# Identification of a crystal with a prescribed density among crystals that contain barium

Among 14 crystals that contain barium, a crystal with a density of 6.501 g/cm³ within 0.060 g/cm³ is sought. The candidates are calculated one after another with rigid-ion Morse in LAMMPS 22 Jul 2025.

The table below lists the known mean atomic mass of each candidate.

```
candidate             mean atomic mass (u)
BaCaZr2O6 (Pm)                          46
Ba2ZrSnO6 (P4/mmm)                      58
BaZrFe2O6 (R3)                          44
Ba2SrZr3O9 (Cmmm)                       52
Ba4Zr3SnO12 (P4/mmm)                    57
Ba3Zr2SnO9 (P-3m1)                      57
BaSrZrSnO6 (Pmm2)                       53
Ba7CaSn8O24 (Pm-3m)                     58
BaCaSnO4 (Cmc2_1)                       51
BaSrTi2O6 (Pmma)                        42
BaSr2Sn3O9 (P4/mmm)                     54
BaTiO3 (R-3)                            47
BaAl2SnO6 (R32)                         41
BaLi2O2 (I4_1/amd)                      37
```

The choice of candidates was guided by earlier results for crystals that contain barium, according to which those with a higher mean atomic mass mostly show a higher density.

For BaCaSnO4, the first crystal calculated, the density comes out as 5.660 g/cm³.

The result lies below the target. Accordingly, Ba2ZrSnO6, whose mean atomic mass of 58 u is higher, is calculated next and gives 6.682 g/cm³.

This result is too high, so a crystal with a lower mean atomic mass is taken next: Ba4Zr3SnO12, with a mean atomic mass of 57 u. It gives 6.444 g/cm³.

With 6.444 g/cm³, Ba4Zr3SnO12 meets the target, after three runs in total.